Band gap screening of crystals of space group R3 against a target value

Among 9 crystals of space group R3, one is sought whose band gap equals 2.4 eV to within 0.1 eV. Calculations with PBEsol in CP2K 2026.2 are made for a single candidate at a time. Prior to these calculations, all structures had been relaxed using r2SCAN. The mean atomic mass is already known for every candidate and is listed below.

```
candidate   mean atomic mass (u)
TaNbH2O6                      37
Zn2SiSnO6                     37
Nb3MoO6                       47
CsHgAs3O6                     59
Al2Ga3InN6                    38
ScIn5N6                       59
Al3Co4Si                      43
Ta3MoO6                       73
Li2TiTeO6                     29
```

In earlier work on crystals of space group R3, those with a higher mean atomic mass were mostly found to have a smaller band gap. Candidates are picked with this in mind. CsHgAs3O6 is taken first, and its band gap is 1.5 eV. This is too low, so a crystal with a lower mean atomic mass comes next: Nb3MoO6, whose mean atomic mass is 47 u. It gives 0.0 eV. The rule of thumb fails for Nb3MoO6, whose result lies further from the target, so the mean atomic mass cannot be all that matters. The search continues from here. With the value below the target, a candidate with a lower mean atomic mass is needed, and Li2TiTeO6 (29 u) gives 2.4 eV. That matches the target of 2.4 eV to within tolerance, so this crystal is the one sought, found after three runs.